The aim is to identify, among 11 crystals of space group Pmm2, one with a maximum zone-centre phonon frequency without LO shift of 351.9 cm⁻¹ within 20.0 cm⁻¹. The candidates are calculated one after the other with PBEsol in VASP 6.6.1.

Earlier calculations provide the mean nearest-neighbour distance for every candidate. These values are collected in the following table.

| candidate | mean nearest-neighbour distance (Å) |
|---|---|
| SrHfTiSnO6 | 2.0351 |
| Al8SbAs7 | 2.4705 |
| K2NbSbO6 | 2.1275 |
| CaMgAsI | 2.7191 |
| AlGaSbAs | 2.5264 |
| NbMoN2 | 2.1877 |
| Na2MgGeO4 | 2.0225 |
| Ag3Sb | 2.8994 |
| Mg2Cd4Te5Se | 2.7597 |
| TaGe2Pb | 2.6393 |
| Al4Sb2AsP | 2.4884 |

Earlier results for crystals of space group Pmm2 show that those with a larger mean nearest-neighbour distance mostly have a lower maximum zone-centre phonon frequency without LO shift. This is used to guide the choice of candidates.

The first candidate is Mg2Cd4Te5Se, for which a maximum zone-centre phonon frequency without LO shift of 281.8 cm⁻¹ is obtained.

This result is too low, so a crystal with a smaller mean nearest-neighbour distance is taken next: TaGe2Pb, with a mean nearest-neighbour distance of 2.6393 Å. It gives 255.0 cm⁻¹.

The result obtained for TaGe2Pb does not follow the expected trend and moves away from the target. Hence the mean nearest-neighbour distance is not all that counts, and additional candidates are calculated. To raise the result, a crystal with a smaller mean nearest-neighbour distance is required, and Al4Sb2AsP, with 2.4884 Å, is selected. It gives 385.3 cm⁻¹.

A straight line through the last two points meets the target at a mean nearest-neighbour distance of about 2.5271 Å. The candidate nearest to this among those left is AlGaSbAs (2.5264 Å), which gives 342.6 cm⁻¹.

The target of 351.9 cm⁻¹ is met within the tolerance, and the search among the crystals ends here.